This search goes through 12 crystals that contain oxygen to find one with an electronic permittivity of 5.3 within 0.1. The calculations use PBE in VASP, one crystal at a time. Earlier calculations provide the minimum direct gap for every candidate, as summarised below.

| candidate | minimum direct gap (eV) |
|---|---|
| LaTaO4 (I-4m2) | 3.0 |
| Ba2MgWO6 (Fm-3m) | 2.9 |
| BeO (wurtzite) | 7.4 |
| Si3SnO8 (P3) | 3.3 |
| Sr2TiPbO6 (P4mm) | 1.2 |
| SiGeO4 (Pnc2) | 2.9 |
| ZrGeO4 (P2_1/c) | 2.4 |
| La3LuCl4O4 (I4mm) | 4.2 |
| CaV2O6 (C2/m) | 2.8 |
| SiCO4 (F-43m) | 5.8 |
| ScBO3 (R-3c) | 4.1 |
| CaHfAl2O6 (R32) | 3.9 |

For crystals that contain oxygen, previous results indicate that the electronic permittivity is mostly lower where the minimum direct gap is larger. This trend is used to choose candidates.

The search begins with LaTaO4. Its calculated electronic permittivity is 4.6.

That is below the target, so we choose ZrGeO4, whose minimum direct gap of 2.4 eV is smaller. It gives 5.1.

The result lies below the target. We therefore move to a smaller minimum direct gap and calculate Sr2TiPbO6 (1.2 eV), which yields 5.3.

This crystal is the one sought, and the search ends with three runs in total.